The aim of this search is to identify, among 13 crystals of space group P3m1, one whose effective hole mass equals 0.671 mₑ to within 0.020 mₑ. Each candidate was calculated individually with Quantum ESPRESSO at the WC level. Prior to these calculations, the geometries were optimised with PBEsol. The table below gives the band gap of each candidate, taken from earlier calculations.

| candidate | band gap (eV) |
|---|---|
| ZnCd2SeS2 | 0.538 |
| GaBN2 | 3.307 |
| B3P2N | 0.683 |
| YGa4InN6 | 0.713 |
| MgCd2Te3 | 0.985 |
| Ge2PbC3 | 0.692 |
| ZrHfTiPb3O9 | 2.792 |
| MgZn5S6 | 2.092 |
| LaScO3 | 3.541 |
| Al5GaN6 | 3.361 |
| MgZn5Te6 | 1.250 |
| LuYO3 | 4.326 |
| MgCdTe2 | 1.270 |

The choice of the next candidate draws on earlier results for crystals of space group P3m1, in which a larger band gap was mostly accompanied by a larger effective hole mass.

We began with YGa4InN6, obtaining an effective hole mass of 0.581 mₑ. This is too low, so a crystal with a larger band gap was chosen next: MgCd2Te3, with a band gap of 0.985 eV. It gives 0.238 mₑ. The calculation for MgCd2Te3 runs counter to the rule of thumb, indicating that factors other than the band gap also play a role. Being below the target, this result points to a larger band gap. MgZn5S6, with 2.092 eV, was therefore calculated next and gives 0.469 mₑ. Joining the last two points by a straight line suggests a band gap of roughly 3.060 eV. We therefore calculated GaBN2 (3.307 eV), the closest of those left, obtaining 0.706 mₑ. Being above the target, this result points to a smaller band gap. ZrHfTiPb3O9, with 2.792 eV, was therefore calculated next and gives 0.680 mₑ. The search thus ends with this crystal, whose value agrees with the target of 0.671 mₑ within the tolerance.